My aim was to find a crystal among 9 films that contain yttrium with an electron affinity of 3.418 eV, allowing a deviation of 0.070 eV. Each candidate was calculated separately with LAK in VASP. The crystal structures used here had already been relaxed with PBEsol. The following table shows the band gap of the candidates, as known from earlier calculations.

| candidate | crystal structure | film | band gap (eV) |
|---|---|---|---|
| YAl2N3(110) | Cmc2_1 | 15.0 Å | 2.4 |
| YSc4N5(110) | I4/m | 10.2 Å | 1.1 |
| YScIn2N4(010) | – | 9 Å, Y at the surface | 1.7 |
| YHSe(11-20) | P-6m2 | 5.7 Å | 1.6 |
| YOF(0001) | R-3m | 18.8 Å | 5.3 |
| LaYO3(11-20) | P3m1 | 7.6 Å | 3.2 |
| Na2YBiS4(11-20) | – | 8 Å, Y at the surface | 3.2 |
| YInN2(001) | I4_1/amd | 11.6 Å | 0.5 |
| Y2ScAlO6(11-20) | P-6m2 | 7.0 Å | 3.7 |

Earlier results for films that contain yttrium show that those with a larger band gap mostly have a smaller electron affinity. I used this to guide my choice. The first candidate I calculated was YHSe(11-20), and its electron affinity came out as 3.046 eV. This was too low, so I chose a crystal with a smaller band gap next: YSc4N5(110), whose band gap is 1.1 eV. It gave 3.106 eV. The value was too low. I therefore picked YInN2(001), with a smaller band gap of 0.5 eV, and got 3.387 eV. This crystal matches the target of 3.418 eV within the tolerance, which ended my search.